**Data on sodium-doped crystals: selection by change in volume per atom**

Sought: a crystal among 9 sodium-doped crystals whose change in volume per atom is -0.64 %, within 0.05 %. The change in volume per atom is obtained with r2SCAN in the unnamed code, for one candidate at a time. Values of the distance to the site's neighbours from earlier calculations are given below for all candidates.

| candidate | crystal structure | defect | mean distance to neighbours (Å) |
|---|---|---|---|
| Ba4Zr3O10 | I4/mmm | Na-doped, cell of 34 atoms | 2.9173 |
| CaAl2O4 | P2_1/m | Na-doped, cell of 28 atoms | 2.4791 |
| HfC | rock salt | Na-doped, cell of 32 atoms | 2.4336 |
| Li2ScInO4 | I-4m2 | Na-doped, cell of 32 atoms | 2.2424 |
| Mo | bcc | Na-doped, cell of 32 atoms | 2.7893 |
| SnPb2TeSe2 | Immm | Na-doped, cell of 30 atoms | 3.1106 |
| Cu2ZnSnSe4 | I-4 | Na-doped, cell of 32 atoms | 2.7250 |
| Hf2Ti5NbSi8 | Pmm2 | Na-doped, cell of 32 atoms | 2.9634 |
| Sc4C3 | I-43d | Na-doped, cell of 28 atoms | 2.4516 |

In the earlier results for sodium-doped crystals, the change in volume per atom was mostly smaller for crystals whose distance to the site's neighbours is larger. This trend guided the order in which candidates were examined.

The search begins with Na-doped SnPb2TeSe2, which gives -0.79 %.

Since the value is too low, a candidate with a smaller distance to the site's neighbours is chosen. Na-doped Ba4Zr3O10 (2.9173 Å) gives -0.67 %.

The target of -0.64 % is matched within the tolerance by this crystal, and the search was closed after two runs.